Find the strain along [1-100] under uniaxial stress for which the mean nearest-neighbour distance of Sc5Al3N8 (R-3m) equals 2.066 Å, within 0.004 Å. The calculations use PBEsol and run in Quantum ESPRESSO. A calculation is possible at -4.5, -3, -1.5 and 0 %, but at no other setting.

We start at 0 %. The result is 2.143 Å. The value so far is too high. We know that stretching a crystal usually moves its atoms apart. So the next setting is -3 %, on the side this points to. It gives 2.089 Å. By a linear estimate, the target is reached at about -4.3 %. We take -4.5 %, the nearest setting. The run gives 2.067 Å. This is within the tolerance, so the search ends.

Here are the runs from this exercise, listed in the order they were made.

```
strain (%),mean nearest-neighbour distance (Å)
0,2.143
-3,2.089
-4.5,2.067
```